This entry looks for the pressure at which Ti2MnOs (Heusler) has a lattice parameter a of 6.0265 Å, within 0.0030 Å. The runs use SevenNet-0 in SevenNet 0.13.0. Only 0, 1.5, 3, 4.5 and 6 GPa can be used as settings.

Starting at 0 GPa gives a value of 6.0930 Å. The last result was too high. The choice of the next setting follows from the fact that pressure usually shortens the lattice parameters. That setting is 3 GPa. It yields 6.0590 Å.

The next setting comes from a straight line through the last two runs, which gives about 5.9 GPa. The nearest available choice is 6 GPa. The run there gives 6.0282 Å. The result meets the target within the tolerance. No further runs are needed.